# Dependence of the density of Al8Cu3Ru (C222) on biaxial strain in the (010) plane

At which biaxial strain in the (010) plane does the density of Al8Cu3Ru (C222) come to 4.674 g/cm³, within 0.007 g/cm³? The question is addressed by calculations with PET-MAD-S 1.6, carried out in UPET 0.3.1. Runs can be carried out at -1, 0, +1 and +2 %, and at no other settings.

A first calculation is made at 0 % and gives 4.727 g/cm³. It is known that stretching a crystal usually lowers its density. With the current value too high, the search therefore continues at +2 %, where the result is 4.628 g/cm³. Drawing a straight line through the two most recent results puts the target near +1.1 %. The closest setting that can be used, +1 %, yields 4.678 g/cm³. In total three runs were needed, as this result falls within the tolerance.